# Adjusting the biaxial strain in the (0001) plane to set the volume per atom of CaAgGe (P-62m)

We sought the biaxial strain in the (0001) plane at which CaAgGe (P-62m) had a volume per atom of 20.739 Å³, within 0.020 Å³, and answered the question with PBEsol in GPAW 26.7.0. Only the settings 0, +0.5, +1 and +1.5 % were open to calculation.

The first run, at +0.5 %, gave 20.853 Å³.

So far the result had been too high. It is known that stretching a crystal usually gives it more volume. The search therefore moved to 0 %, and this gave 20.739 Å³.

The result was therefore close enough to the target of 20.739 Å³, and no further runs were made.